Task: among 11 point defects in crystals that contain nitrogen, find one with a gap between filled and empty levels of 1.806 eV ± 0.100 eV. Candidates are calculated one by one with r2SCANh in the unnamed plane-wave code.

The distance to the site's neighbours of each candidate, taken from earlier calculations, is listed below.

```
candidate,crystal structure,defect,mean distance to neighbours (Å)
Zn2PN3,Cmc2_1,25% Sb,1.9542
Al6C3N2,R-3m,"Ga-doped, cell of 44 atoms",1.9297
Si3N4,P6_3/m,4.17% Nb,1.9727
ScN,rock salt,"Y-doped, cell of 54 atoms",2.3221
TaNO,C2/m,"Pb-doped, cell of 48 atoms",2.2599
Si2N2O,Cmc2_1,"W-doped, cell of 60 atoms",1.9414
AgBC4N4,P-43m,"P-doped, cell of 40 atoms",1.5330
AlN,wurtzite,"Br-doped, cell of 72 atoms",2.4476
MgSiN2,Pna2_1,12.5% Sb,2.4016
Ca2NiN2,I4/mmm,"O-doped, cell of 30 atoms",1.8602
InN,wurtzite,"Na-doped, cell of 48 atoms",2.3480
```

Among point defects in crystals that contain nitrogen, earlier results indicate that a larger distance to the site's neighbours mostly goes with a smaller gap between filled and empty levels. The choice of candidates was guided by this.

Starting with Na-doped InN, a gap between filled and empty levels of 0.423 eV is obtained.

Too low. Next is Si3N4 with 4.17% Nb, whose distance to the site's neighbours is smaller (1.9727 Å). Result: 1.775 eV.

This result meets the target of 1.806 eV, so the crystal sought has been found, after two runs.